### Which share of Al replaced by Ga gives Al4PN3 (Pm) the volume per atom I want

Goal: a volume per atom of 13.49 Å³ for Al4PN3 (Pm), within 0.05 Å³, by adjusting the share of Al replaced by Ga. Calculations: SevenNet-l3i5, SevenNet. I have 0, 25, 50, 75 and 100 % to choose from when setting up runs, and nothing in between.

I started at 25 %, which gives 12.76 Å³.

Too low so far. With only one point the direction is unclear, so the second run is at 75 %, giving 13.32 Å³.

The linear estimate from the last two points is about 90 %. I ran the closest available setting, 100 %, and got 13.50 Å³.

That meets the target: 100 %, with 13.50 Å³, after three runs.